Goal: find which of 16 crystals of the Cu3Au type that contain silver has a formation energy of -0.163 eV/atom, within 0.030 eV/atom. We calculate the formation energy one candidate at a time with PET-OMat-S in UPET. From earlier calculations we already know the mean nearest-neighbour distance for every candidate. Here they are:

```
candidate,mean nearest-neighbour distance (Å)
MgAg3,2.9390
Ag3Pd,2.8918
AgIr3,2.7782
AgW3,2.8389
Fe3Ag,2.6662
Ag3Rh,2.8748
Ag3Au,2.9316
Ta3Ag,2.9409
CaAg3,3.1155
Ag3Sb,3.0325
NiAg3,2.8261
Ag3Ir,2.8711
CoAg3,2.8520
AgRu3,2.7452
Cu3Ag,2.6603
AlAg3,2.8938
```

Earlier work on crystals of the Cu3Au type that contain silver suggests a rule of thumb: where the mean nearest-neighbour distance is larger, the formation energy is mostly lower. We follow it here. The first run is Ta3Ag, giving 0.273 eV/atom. The last result is above the target, so the search moves to a larger mean nearest-neighbour distance. CaAg3, with 3.1155 Å, gives -0.143 eV/atom. That settles it: this is the crystal we were looking for.